Using PBE0 in VASP, we work through 12 crystals that contain selenium, one at a time, in search of a band gap of 4.47 eV within 0.10 eV. We use crystal structures that were relaxed beforehand with r2SCAN. We start from the known mean atomic mass of the candidates, listed below.

```
candidate,structure,mean atomic mass (u)
Mg2TeSe,R3m,63.8
Zn7Se3S4,R3m,58.8
Cd3HgSe4,Pm,106.7
Mg6Se5S,R3,47.7
Cd3TeSeS,Imm2,96.0
Mg5Te2Se2S,Imm2,56.7
Bi2SeO2,I4/mmm,105.8
Mg5SeS4,I-4m2,32.9
ZnPb3SeS3,Pm,107.8
Zn2TeSe,R3m,84.3
Hg6Se5S,R3,135.9
Cd5PbSe4S2,Cm,95.8
```

For crystals that contain selenium, earlier results link a higher mean atomic mass to a mostly smaller band gap, and the search relies on this link. We calculate Zn7Se3S4 first and obtain 3.24 eV. We continue with Mg5SeS4, whose mean atomic mass is lower at 32.9 u, because the last result is too low. This yields 4.69 eV. From a linear estimate through the last two results, the target lies at a mean atomic mass of about 36.8 u. The closest remaining crystal, Mg6Se5S (47.7 u), gives 4.44 eV. The value lies within the tolerance, so this is the crystal in question and no further candidates need checking.